The question considered here is which biaxial strain in the (001) plane gives ZrHfGe2O8 (I-4) a minimum direct gap of 4.407 eV, to within 0.020 eV. It is answered with PBE calculations carried out in VASP. The set of settings at which calculations were possible is limited to -2.25, -1.5, -0.75 and 0 %.

The starting point is −0.75 %, for which the calculation returns 4.156 eV. The value lies below the target. To establish the direction in which to proceed, a second run is made at 0 %, with the result 4.031 eV.

A straight line through the last two results reaches the target at about −2.26 %. The nearest available setting is −2.25 %, which gives 4.402 eV. The result is therefore within the tolerance, and the search concludes.